Search among sheets that contain selenium for a target electron affinity

Search over 8 sheets that contain selenium for an electron affinity of 5.519 eV, within 0.040 eV. Method: LDA. Program: VASP 6.6.1. One candidate per run.

Earlier calculations give the band gap of each candidate:

```
candidate	form	band gap (eV)
ZrSeS	2 layers	0.4
Hf4Se5S3	single layer	0.4
ZrHfSeS3	single layer	0.5
Zr2PtSe6	single layer	0.5
Ga3TeSeS	single layer	1.7
In2TeSe	2 layers	0.8
In3TeSeS	single layer	1.5
InSe	3 layers	0.8
```

For sheets that contain selenium, earlier results indicate that the electron affinity is mostly smaller where the band gap is larger. The search uses this to decide which candidate to try.

1. Starting with InSe gives an electron affinity of 4.851 eV.
2. Below the target. A smaller band gap is needed, so ZrSeS comes next, with 0.4 eV. Its result is 5.535 eV.

This is the crystal searched for. The search ends.